At which strain along [001] under uniaxial stress does the volume per atom of ZrHfO4 (Pmmn) come to 11.488 Å³, within 0.010 Å³? This is determined with PBE in VASP. Calculations are available for -0.8, 0, +0.8 and +1.6 % only.

Starting at 0 %, a value of 11.384 Å³ is obtained. So far the value is too low. +1.6 % is tried next, since stretching a crystal usually gives it more volume. It gives 11.532 Å³. A linear estimate from the last two runs places the target at about +1.12 %, so the nearest available setting, +0.8 %, is used. It gives 11.458 Å³. The target of 11.488 Å³ falls between the results for +0.8 % and +1.6 %, which are adjacent settings, yet neither result is within the tolerance. +0.8 % comes closest, at 11.458 Å³. A straight line between the two results gives about +1.12 %.